## Finding the pressure that gives Si3GeO8 (P3) a set lattice parameter a

For Si3GeO8 (P3), the pressure that gives a lattice parameter a of 4.9203 Å, within 0.0100 Å, is sought with PET-OMAD-S+D3(BJ) calculations in UPET 0.3.1. Available settings for runs: 0, 1.5, 3 and 6 GPa, and none in between.

At 3 GPa, the result is 4.8474 Å.

It is known that pressure usually shortens the lattice parameters. With the current value too low, the next setting is 1.5 GPa, giving 4.9179 Å.

That is close enough to 4.9203 Å, within tolerance, so no further run is made.